The question for this part of the work was which of 10 crystals of space group Fm-3m reaches a density of states near the Fermi level of 0.265 states/eV per atom, within 0.020 states/eV per atom. We answered it with PBEsol calculations in CP2K 2026.2, one candidate after another.

Previous calculations provide the mean nearest-neighbour distance for all candidates, which are summarised in the table that follows.

| candidate | mean nearest-neighbour distance (Å) |
|---|---|
| ScPb2PS6 | 2.49 |
| Ba2ZnWS6 | 2.59 |
| NaLaTa2O6 | 2.15 |
| TiMo3 | 2.71 |
| NaTa2BiO6 | 2.16 |
| V3W | 2.61 |
| TaMo3 | 2.75 |
| Mo3Si | 2.67 |
| Ca3Ga | 3.39 |
| VMo3 | 2.68 |

For crystals of space group Fm-3m, previous results indicate that the density of states near the Fermi level tends to be higher where the mean nearest-neighbour distance is larger, and the choice of the next candidate followed this trend.

Our starting point was NaTa2BiO6, for which the calculation gave 0.340 states/eV per atom. This is too high, so we turned next to a crystal with a smaller mean nearest-neighbour distance, namely NaLaTa2O6, whose mean nearest-neighbour distance is 2.15 Å. It gave 0.256 states/eV per atom. The search therefore stopped with this crystal as the one being looked for.